The question is which biaxial strain in the (001) plane brings the density of GaP (zinc blende) to 4.198 g/cm³ within 0.008 g/cm³. I calculate this with AM05 in VASP. Only the settings -1.6, -0.8, 0, +0.8 and +1.6 % can be calculated here.

The first run, at 0 %, gives 4.154 g/cm³. So far the result is too low, and stretching a crystal usually lowers its density. I therefore tried -1.6 % next and got 4.233 g/cm³. A linear estimate from the last two runs puts the target near -0.89 %, so I run at -0.8 %, the closest available setting. It gives 4.193 g/cm³. That is close enough to the target of 4.198 g/cm³, and the search ends here.